The aim here is to find the biaxial strain in the (0001) plane at which Mo2Se3S (P3m1) has a minimum direct gap of 1.11 eV, within 0.02 eV. The minimum direct gap was calculated with PBE+D3(BJ) in VASP. The setting can take only the values -1, 0, +1 and +2 %, and no other values were available for the calculations.

We started at +2 %, which gives 1.00 eV.

Because the first run was made at an extreme setting and its value came out too low, the search can move in one direction only. With 0 %, the result is 1.21 eV.

A straight line through the last two runs reaches the target at about +1.0 %. The nearest available setting is +1 %, which gives 1.10 eV.

That result lies within the tolerance, so the search stops after three runs.